Setting the in-plane stress of MgCdSn2O6 (R3) through the biaxial strain in the (0001) plane

You want to know what biaxial strain in the (0001) plane brings the in-plane stress of MgCdSn2O6 (R3) to 4.69 GPa, give or take 0.60 GPa. I find out with MACE-MPA-0 in MACE. I can run the calculations at -2, -1, +1 and +2 % and at no other settings.

Starting at -1 %, I get a value of -3.29 GPa. The value so far is too low. Since more stretching needs more tensile stress, I move to +1 %, which gives 3.04 GPa. The step helps but falls short, so +2 % is next. It gives 6.01 GPa. Although 4.69 GPa falls between the results for the neighbouring settings +1 % and +2 %, neither of them comes within the tolerance, so the search ends without a match. Of the two, +2 % comes closest with 6.01 GPa, and interpolating linearly between them puts the target near +1.6 %.